### FeNi (P4/mmm): finding the strain along [100] under uniaxial stress that gives the wanted maximum instantaneous d-shell moment

For FeNi (P4/mmm), which strain along [100] under uniaxial stress gives a maximum instantaneous d-shell moment of 2.62 μB? A result within 0.01 μB counts. We find out with PBEsol+DMFT in w2dynamics. The structures used here come from an earlier relaxation with r2SCAN. The calculations assume a paramagnet at 600 K. Pick from -3, -1.5, 0, +1.5 and +3 %. Those are the only settings we can run.

At 0 %, the first run gives 2.59 μB. Too low. We do not yet know which way the setting should move. A second run at +1.5 % gives 2.60 μB. Draw a straight line through the last two results. It hits the target near +4.5 %. We run at +3 %, the closest setting we have, and get 2.62 μB. That is within the tolerance, so the search stops here.